At what pressure does the lattice parameter a of La2SnS2N2 (P-6m2) reach 3.701 Å, to within 0.002 Å? We answer this with calculations using PBE in Quantum ESPRESSO 7.5. Calculations are possible at 0, 1, 2 and 3 GPa, but not at any setting in between.

We start at 0 GPa, which gives 3.733 Å. Our value is too high. It is known that pressure usually shortens the lattice parameters, so the search continues with 2 GPa. This gives 3.702 Å. As this falls within the tolerance, we stop the search, having made two runs in total.